Target: an electron affinity of 4.166 eV, within 0.100 eV. Candidates: 13 films with (100) faces. Method: LDA in VASP, one calculation per candidate. Before these calculations, the crystal structures were relaxed with r2SCAN. The table below shows each candidate's band gap, as found in earlier calculations.

| candidate | crystal structure | film | band gap (eV) |
|---|---|---|---|
| NbCrO4(100) | I-4m2 | 7.7 Å | 0.165 |
| Sr2TiSnO6(100) | I4/m | 11.2 Å | 2.666 |
| Ga2In3As5(100) | Imm2 | 8.4 Å | 0.909 |
| ScTaO4(100) | I-4m2 | 3.9 Å | 4.067 |
| YOF(100) | P4/nmm | 7.6 Å | 3.966 |
| ZnSn2O3(100) | C2/m | 13.3 Å | 1.611 |
| SiGe3(100) | C2/m | 19.5 Å, H-capped | 0.528 |
| Al4GaSb5(100) | Imm2 | 8.7 Å | 0.716 |
| Li2CN2(100) | I4/mmm | 7.3 Å | 3.583 |
| AlInAs2(100) | Pmn2_1 | 4.2 Å | 1.631 |
| Si3Sn(100) | P2/m | 22.8 Å, H-capped | 0.225 |
| TiGeO4(100) | P-42_1m | 4.6 Å | 2.963 |
| SiGe(100) | Iba2 | 6.8 Å, H-capped | 0.604 |

Among films with (100) faces, a larger band gap has mostly gone with a smaller electron affinity in earlier results. That is used here to pick candidates.

The search opens with ZnSn2O3(100), and the result is 3.287 eV. Since the value falls short, we turn to SiGe3(100), with a smaller band gap of 0.528 eV. The result is 3.939 eV. That is too low, so a crystal with a smaller band gap is next: Si3Sn(100), whose band gap is 0.225 eV. It gives 4.199 eV. That matches 4.166 eV closely enough, so this crystal is the one.